At what pressure does the lattice parameter c of AlB3N4 (Imm2) reach 4.685 Å, within 0.001 Å? Calculations with PBE+D4 in the unnamed code are used to answer this. The settings open to calculation are restricted to 0, 2, 4 and 6 GPa.

The first calculation, at 2 GPa, yields 4.697 Å. The value so far is too high. Since pressure usually shortens the lattice parameters, the next setting is 4 GPa, which gives 4.690 Å. Linear estimation from the last two runs suggests 5.4 GPa. Taking the nearest available setting, 6 GPa, one obtains 4.685 Å. The result meets the target within the tolerance, and the search stops here, after three runs.